Searching crystals that contain zinc for a target transverse speed of sound

Which of 11 crystals that contain zinc has a transverse speed of sound of 2.45 km/s, within 0.04 km/s? The transverse speed of sound is calculated with MACE-MPA-0 in MACE, one candidate at a time. The mean atomic mass, already known, is listed for each candidate:

| candidate | structure | mean atomic mass (u) |
|---|---|---|
| Zn2CuO3 | I-4m2 | 40.38 |
| Mg4ZnO5 | C2/m | 24.26 |
| Zn6Se5S | C2/m | 68.27 |
| Ca2Zn3O5 | R3m | 35.63 |
| MgZn3Cd2O6 | P1 | 45.10 |
| ZnCdTe2 | I-42d | 108.25 |
| Zn2TeSe | P3m1 | 84.33 |
| Ta3Nb3Zn4 | Amm2 | 108.31 |
| Hf2ZnPt | P4mm | 154.36 |
| ZnCdC2O6 | R32 | 29.78 |
| V2ZnSe4 | spinel | 69.02 |

The choice is guided by earlier results for crystals that contain zinc: a higher mean atomic mass mostly means a lower transverse speed of sound.

1. For Mg4ZnO5, tried first, the transverse speed of sound comes out at 4.91 km/s.
2. The result is too high. Hf2ZnPt, with the higher mean atomic mass of 154.36 u, follows and gives 1.90 km/s.
3. The result is too low. Ta3Nb3Zn4, with the lower mean atomic mass of 108.31 u, follows and gives 2.07 km/s.
4. Below the target, so a lower mean atomic mass is needed: Zn2TeSe, at 84.33 u, gives 2.03 km/s.
5. Zn2TeSe moves away from the target, so mean atomic mass is not the only factor. Continuing. With the value below the target, we moved to Zn6Se5S, whose mean atomic mass of 68.27 u is lower, and found 2.45 km/s.

This crystal is therefore the answer, found after five runs.